Let me now determine at which share of In replaced by Al the formation energy of In2AsP (Cm) equals −0.25 eV/atom to within 0.01 eV/atom. I calculate it with PBE, running GPAW. Keep in mind that the only settings I am able to compute are 0, 16.7, 66.7, 83.3 and 100 %.

The first run, at 83.3 %, gives −0.49 eV/atom. This falls short of the target. To see which way the value moves, I add a run at 66.7 % and get −0.43 eV/atom. If the value changed linearly, the target would be reached at about 17 %. The closest available setting is 16.7 %. It gives −0.28 eV/atom. From a straight line through the two latest points I estimate about 7 %. So I run at 0 %, the nearest setting available, and find −0.25 eV/atom. So the target is met at 0 %, with −0.25 eV/atom, after four runs.